For Ge8Se5S3 (C2/m), the task is to tune the pressure until the lattice parameter a is 13.3994 Å to within 0.0050 Å. The calculations were done with PBEsol in VASP. The calculations can only be done at 0, 0.5, 1 and 1.5 GPa. Any answer has to come from that set.

I started at 0 GPa and got 13.4276 Å.

The current value is too high, and pressure usually shortens the lattice parameters. That makes 0.5 GPa the sensible next step. It gave 13.3964 Å.

That's within the tolerance, so the search is done.